Searching crystals of four elements for a target formation energy

The search covers 11 crystals of four elements. The goal is a formation energy of -0.79 eV/atom within 0.10 eV/atom, calculated for each candidate in turn with PBEsol in the unnamed code. For each candidate you already know the mean atomic mass, as listed here.

```
candidate            mean atomic mass (u)
HfTiW2O8 (P2/m)                     60.17
LaAl2BiO6 (R32)                     49.78
ScHg2SbO6 (Fm-3m)                   66.39
Sc4Au4Ge3Sn (P-43m)                108.69
SrSc2ZrO6 (P4/mmm)                  36.48
AlGaIn4P6 (P3m1)                    61.82
Nd2GaAu2Bi (P-6m2)                 160.19
Cu2AuPd6Sn3 (Pmmm)                 109.89
La2ScBiO6 (P4/mmm)                  62.77
Al2InBN4 (P-42m)                    29.45
Li2Al3AgTe6 (P31m)                  80.69
```

Among crystals of four elements, those with a higher mean atomic mass mostly have a higher formation energy in earlier results, and this guides our choice.

For SrSc2ZrO6, the first candidate, you obtain -2.96 eV/atom.

The value is too low. Next is Cu2AuPd6Sn3, whose mean atomic mass of 109.89 u is higher, and the result is -0.39 eV/atom.

The last two points suggest, on a straight line, a mean atomic mass of roughly 98.46 u. Among the remaining crystals Sc4Au4Ge3Sn is closest, at 108.69 u. Its result is -0.76 eV/atom.

That matches the target of -0.79 eV/atom, and the search ends after three runs.